Searching crystals that contain tantalum for a desired elastic constant C11

Our target is an elastic constant C11 of 362.6 GPa, within 9.0 GPa, among 10 crystals that contain tantalum. Candidates are calculated one at a time with PET-MAD-S 1.6 in UPET 0.3.1.

The following table collects the formation energy for each candidate, as obtained in earlier calculations.

```
candidate,structure,formation energy (eV/atom)
Ta4Al3,P6/mmm,-0.31
TaNbSi2,P4/mmm,-0.16
TaWMo2,Heusler,-0.13
Ta2NbCN2,P-6m2,-1.07
TaRuCN,P4/mmm,-0.17
TaNb6,I4/mmm,0.00
TaRuGe,P-6m2,-0.38
Ta2Si3Ge,P4mm,-0.29
TaNbMoP3,P3m1,-0.92
HfTa2MoC4,R3m,-0.65
```

Among crystals that contain tantalum, a higher formation energy has mostly gone together with a lower elastic constant C11 in earlier results. This trend guides which candidate we try next. Calculating TaNb6 first, we find an elastic constant C11 of 142.4 GPa. This is too low, so we turn to a crystal with a lower formation energy: HfTa2MoC4, whose formation energy is -0.65 eV/atom. It gives 448.6 GPa. A straight line through the last two results puts the target at a formation energy of about -0.47 eV/atom. Of the candidates left, TaRuGe comes nearest, with -0.38 eV/atom, and it gives 332.0 GPa. At this point the search ends without a match. Going by the results so far and the rule that guided the search, the crystal we are looking for should have a formation energy between -0.65 eV/atom and -0.38 eV/atom, yet none of the untried candidates falls in that range. The closest we came was TaRuGe, with 332.0 GPa.